# Sc2O3 (R-3c): matching a target lattice parameter c by adjusting the share of Sc replaced by Ga

Using MACE with MACE-MPA-0, we search for the share of Sc replaced by Ga at which Sc2O3 (R-3c) has a lattice parameter c of 14.2269 Å, to within 0.0400 Å. Runs can be done at 0, 25, 50, 75 and 100 %, but not at any setting in between or beyond.

The first run, at 100 %, gives 13.5704 Å. Starting at one end of the range gave a value below what we want. From here the search can only go one way, so we try 50 %. The result is 13.9476 Å. The last step went the right way but not far enough, so the next run is at 25 %, further on. It gives 14.2536 Å. That is close enough to the target of 14.2269 Å, so the search ends after three runs. Exactly 14.2269 Å would correspond to about 27.2 %, interpolating between the runs.

The following table gathers the runs above, listed in the sequence in which they were performed.

```
share replaced (%)	c (Å)
100	13.5704
50	13.9476
25	14.2536
```